This protocol describes a search for the biaxial strain in the (11-20) plane at which the mean nearest-neighbour distance of Y (hcp) equals 3.52 Å within 0.01 Å. All runs use PBEsol in Quantum ESPRESSO 7.5. Each run must use one of the settings -1.5, -0.75, 0, +0.75 and +1.5 %. Other settings are not available.

At -1.5 %, the first calculation gives 3.44 Å. Known from physics: stretching a crystal usually moves its atoms apart. With the current value too low, the search moves to 0 % and obtains 3.48 Å. Drawing a straight line through the last two results, we expect the target near +1.50 %. The closest setting we can use is +1.5 %. It gives 3.52 Å. With this, the target of 3.52 Å is met within the tolerance, and the search stops.

The table that follows records each run in turn, in the order of execution.

```
strain (%)  mean nearest-neighbour distance (Å)
-1.5                                       3.44
0                                          3.48
1.5                                        3.52
```